Setting the density of GeSnO4 (Pmn2_1) by varying the biaxial strain in the (001) plane

The task is to find the biaxial strain in the (001) plane at which GeSnO4 (Pmn2_1) has a density of 6.42 g/cm³, to within 0.01 g/cm³. Each run uses PET-OMat-S in UPET. Runs can only be done at -2.4, -1.6, -0.8 and 0 %. Nothing in between is available.

Starting at 0 %, the calculation returns 6.33 g/cm³. The value so far is too low. Since stretching a crystal usually lowers its density, the next run moves to −1.6 %, which gives 6.42 g/cm³. The target of 6.42 g/cm³ is met within the tolerance, and the search finishes after two runs.